Using VASP with PBEsol, we search for the biaxial strain in the (010) plane that gives Ta3NbN4 (Imm2) a density of 13.48 g/cm³, accepting any result within 0.02 g/cm³ of this value. Only the settings -0.5, 0, +0.5 and +1 % are admissible in the runs, which means that the search proceeds over these values alone.

Starting at +0.5 %, we obtain 13.37 g/cm³.
As the current result is too low and stretching a crystal usually lowers its density, the search continues on the side this indicates, with 0 %. That run gives 13.48 g/cm³.
That is close enough to the target, so the search stops at this point, having taken two runs.